Using GPAW 26.7.0 with r2SCAN, runs for BaSrZr2O6 (Pmm2) at different values of strain along [001] under uniaxial stress are made until the band gap comes within 0.009 eV of 3.831 eV. Before these calculations, all crystal structures had been relaxed with PBEsol. Of all possible settings, only -3, -1.5, 0, +1.5 and +3 % can be used in a run.

The search starts at 0 %, which gives 3.851 eV.

That is too high, and one run does not show which way to move, so a second run goes at +1.5 %. It gives 3.917 eV.

That step went the wrong way, so the next run is on the other side, at −1.5 %. It gives 3.807 eV.

No setting meets the tolerance. −1.5 % and 0 % are neighbours and bracket 3.831 eV, yet both miss. The nearer one is 0 %, with 3.851 eV. Linear interpolation puts the target at roughly −0.7 %.